For NiSi2 (fluorite), the density should come to 8.08 g/cm³, within 0.20 g/cm³. Calculations with r2SCAN in VASP 6.6.1 determine the share of Ni replaced by Ir needed. Calculations are available only at the following settings: 0, 25, 50, 75 and 100 %.

Starting at 100 %, the run gives 9.02 g/cm³.

Starting at an extreme setting gave a value above the target. The remaining candidates therefore all lie on one side, and 75 % is tried next. The result is 8.12 g/cm³.

The search is complete, since the result now meets the target of 8.08 g/cm³ within the tolerance. It used two runs.